Crystals that contain copper: selection by elastic constant C44

Target: an elastic constant C44 of 32 GPa, within 3 GPa. Candidates: 16 crystals that contain copper. Each is calculated in turn with PET-OMat-S, using UPET 0.3.1.

The volume per atom of each candidate is known from earlier calculations and listed below.

| candidate | volume per atom (Å³) |
|---|---|
| Al6CuIr (P-6m2) | 15.676 |
| LaCu2 (P6/mmm) | 20.713 |
| AlCu2Pt (R3m) | 13.356 |
| Li2InCu (Heusler) | 15.581 |
| MgCuO2 (P3m1) | 11.269 |
| Al4CuIr5 (P4/mmm) | 13.617 |
| NiCuMo (P3m1) | 13.037 |
| CoCuAg2 (R3m) | 14.728 |
| HfCuN2 (I4_1/amd) | 11.573 |
| AlNiCuAu (F-43m) | 13.658 |
| Cu4Pd (I4/m) | 12.584 |
| Al7Co2Cu3Ru2 (P4mm) | 12.906 |
| Mn4AlCuSe8 (F-43m) | 21.370 |
| TaCu (NiAs type) | 16.404 |
| FeNi3CuPt3 (P-4m2) | 12.957 |
| InCu2Ag (F-43m) | 15.931 |

Guide: among crystals that contain copper, earlier results link a larger volume per atom with a lower elastic constant C44 in most cases. First candidate: Al4CuIr5, with 124 GPa. The result is above the target. A larger volume per atom is needed, so Mn4AlCuSe8 (21.370 Å³) comes next and gives 31 GPa. The search is over: this is the crystal sought. Total: two runs.